Our target is a mean nearest-neighbour distance of 1.856 Å, within 0.030 Å, among 12 crystals that contain silicon. Candidates are calculated one at a time with PBEsol in the unnamed plane-wave code.

We start from the mean atomic mass, known in advance for all candidates:

| candidate | structure | mean atomic mass (u) |
|---|---|---|
| Al4SiSnO10 | Amm2 | 25.92 |
| Si2GeC | P3m1 | 35.20 |
| Ti2PdSi2 | P4/mbm | 51.66 |
| RuSi | P2_13 | 64.58 |
| ZrMnIrSi | F-43m | 91.62 |
| Si5Sn | P3m1 | 43.19 |
| Si3Ge2C7 | Cm | 26.13 |
| TiSi2O6 | C222 | 22.23 |
| Co2NiSi6 | P-3m1 | 38.34 |
| Co3Ni2Si10 | C2/m | 38.34 |
| ZnGa2SiN4 | I-42m | 36.12 |
| Si4Ge3C | P-43m | 42.78 |

Earlier work on crystals that contain silicon shows that their mean atomic mass and mean nearest-neighbour distance mostly rise together: a higher mean atomic mass tends to mean a larger mean nearest-neighbour distance. This informs our choice. First in line is TiSi2O6. Its mean nearest-neighbour distance is 1.641 Å. Being below the target, this calls for a candidate with a higher mean atomic mass. ZnGa2SiN4, at 36.12 u, gives 1.837 Å. That result lies within the tolerance, which makes this crystal the one sought. The search took two runs in total.